The question is at which strain along [0001] under uniaxial stress the minimum direct gap of BaTiO3 (P6_3/mmc) reaches 1.74 eV, to within 0.01 eV. Calculations with VASP 6.6.1 at the PBE level are used to answer it. Calculations are, however, available only at -2, -1, 0, +1 and +2 %, so the answer must be drawn from these settings alone.

Starting at -2 %, one obtains 1.70 eV. 0 % is taken next, because the first run, made at the outermost setting, returned a value that was too low and so left only one direction open. The value at 0 % is 1.78 eV. A linear estimate from the last two points places the target near -1.0 %, so the next run is at -1 %, the closest setting available. It gives 1.74 eV. The result lies within the tolerance, so no further runs are needed.